**Tuning the band gap of Mg2SeS (P3m1) by pressure**

We look for the pressure that brings the band gap of Mg2SeS (P3m1) to 3.082 eV, to within 0.020 eV, calculating with revPBE+D3(BJ) in Quantum ESPRESSO 7.5. The crystal structures had been relaxed with PBE before these calculations. Only the settings 0, 2, 4 and 6 GPa were available for the calculations.

We start at 0 GPa, which gives 2.914 eV. Because the starting setting was already at the edge of the range, a result that is too low leaves the search with only one direction to move in. Trying 4 GPa next gives 3.217 eV.

A linear estimate from the last two runs puts the target near 2.2 GPa, so we run at 2 GPa, the closest setting available, and get 3.073 eV. With this result inside the tolerance, we can stop the search.